Screening films that contain nitrogen for a target ionisation energy

The task is to find which of 11 films that contain nitrogen has an ionisation energy of 5.2 eV, within 0.1 eV. The ionisation energy is calculated for one candidate at a time with RPBE in SIESTA. A prior relaxation with PBEsol provided the crystal structures for these calculations.

For each candidate, the band gap is already known from earlier calculations:

```
candidate         crystal structure    film  band gap (eV)
YSc2N3(110)                  I4/mmm   4.6 Å          0.375
GaInN2(100)                  Pmn2_1   6.7 Å          1.108
AlN(110)                zinc blende   9.3 Å          2.766
In4AsP2N(11-20)                 R3m   8.1 Å          0.934
YSc2InN4(100)                 I-4m2  11.6 Å          1.070
Y2AlInN4(11-20)                P3m1   9.0 Å          1.242
ZnSiN2(11-20)                  R-3m   7.1 Å          0.394
Sn3N4(0001)                  P6_3/m   3.4 Å          1.412
Al5AsP2N2(11-20)                R3m   3.6 Å          1.840
ScN(110)                  rock salt   6.3 Å          0.941
Si3N4(0001)                  P6_3/m   5.8 Å          2.295
```

Among films that contain nitrogen, a larger band gap mostly goes with a higher ionisation energy, according to earlier results. This guides the choice of candidates.

Calculation of ZnSiN2(11-20) comes first and gives 4.1 eV.

Since the value is below the target, a crystal with a larger band gap is chosen next. This is YSc2InN4(100), at 1.070 eV, and it gives 3.3 eV.

Contrary to the rule of thumb, YSc2InN4(100) lies further from the target, which shows that band gap alone does not decide. The search goes on. To raise the result, the search moves to a larger band gap, choosing Si3N4(0001) (2.295 eV). Its result is 6.0 eV.

From the last two results, a linear estimate puts the target at about 1.932 eV in band gap. Among those left, Al5AsP2N2(11-20) is nearest at 1.840 eV, and its result is 5.2 eV.

With this value inside the tolerance, the crystal is the one sought, and the workflow finishes after four runs.